# Which pressure yields the wanted volume per atom in InP (wurtzite)

At what pressure does the volume per atom of InP (wurtzite) reach 26.292 Å³, within 0.030 Å³? Calculations with PBE in ABINIT answer this. The choice of setting is limited to 0, 0.5, 1 and 1.5 GPa.

The first setting tried is 0 GPa. It yields 26.521 Å³. So far the result is too high. We know that pressure lowers the volume per atom. That points to 1 GPa, which gives 26.092 Å³.

A linear estimate from the last two points gives about 0.53 GPa. We run the closest available setting, 0.5 GPa, and get 26.301 Å³. That is within the tolerance, so no further run is needed. Total: three runs.